**Strain along [001] under uniaxial stress as a handle on the density of WMo3Se4S4 (Cm)**

We look for the strain along [001] under uniaxial stress at which WMo3Se4S4 (Cm) has a density of 6.621 g/cm³, within 0.009 g/cm³, using PBE+D3(BJ) in the unnamed code. Only the settings 0, +1.5, +3 and +4.5 % are available for runs.

The first run, at 0 %, gives 6.812 g/cm³. The current result is too high. We know that stretching a crystal usually lowers its density, so we move to +1.5 %, and the value there is 6.748 g/cm³. A straight line through the two latest results hits the target at about +4.5 %. The closest setting is +4.5 %, with a result of 6.623 g/cm³. This is within the tolerance, so the search ends here.